At which biaxial strain in the (100) plane does the quasiparticle mass enhancement of Co4Ni (Immm) reach 2.05, within 0.01? We answer this with PBEsol+DMFT calculations in w2dynamics. Keep in mind that the structures were not relaxed with the same method: the relaxation was done with PBEsol. The calculations assume a paramagnet at 600 K. Our choice is restricted to -2, -1, 0 and +1 %, because these are the only settings at which a run can be done.

At 0 %, the starting point, the result is 2.18. We are above the target and need a second point to find the direction. At +1 % the result is 2.25.

From the last two runs, a straight line suggests -1.9 %. We take the nearest available setting, -2 %, and obtain 2.05. This matches the target of 2.05 within the tolerance, so the search stops after three runs.